Calculations with PBE in VASP 6.6.1 are used to determine the pressure at which the density of HfNbO4 (P-4m2) comes to 8.59 g/cm³, within a tolerance of 0.01 g/cm³. In answering it, we can draw only on calculations at 0, 1.5, 3 and 6 GPa, the settings at which runs are possible.

Starting at 0 GPa, we obtain 8.45 g/cm³. The result up to this point is too low. It is known that pressure raises the density, so the setting has to be shifted accordingly, and with 3 GPa the calculation gives 8.59 g/cm³. With this result inside the tolerance, the search stops, having taken two runs in total.